Which of 9 crystals of space group P6_3/mmc that contain arsenic has a linear thermal expansion coefficient at 300 K of 35.6 ×10⁻⁶/K, within 0.7 ×10⁻⁶/K? We calculate the linear thermal expansion coefficient at 300 K one candidate at a time with PBEsol in VASP.

Earlier calculations already provide the formation energy for every candidate, listed here.

| candidate | formation energy (eV/atom) |
|---|---|
| Nb2BAs | -0.758 |
| KHgAs | -0.361 |
| Li3As | -0.715 |
| Li2CuAs | -0.518 |
| K3As | -0.321 |
| BaAgAs | -0.812 |
| BaLiAs | -1.004 |
| BaAuAs | -0.951 |
| Nb2SiAs | -0.512 |

Candidates are chosen using a trend seen in earlier results for crystals of space group P6_3/mmc that contain arsenic. Those with a higher formation energy mostly show a larger linear thermal expansion coefficient at 300 K. The first candidate is BaLiAs, and its linear thermal expansion coefficient at 300 K comes out as 14.8 ×10⁻⁶/K. This is too low, so the next candidate has a higher formation energy: Nb2SiAs, with -0.512 eV/atom. It gives 6.5 ×10⁻⁶/K. With Nb2SiAs, the result moved away from the target despite its formation energy. The formation energy is therefore not all that counts, and we continue. Since the value is below the target, we turn to K3As, with a higher formation energy of -0.321 eV/atom. It returns 35.2 ×10⁻⁶/K. With this, the crystal that was looked for is found.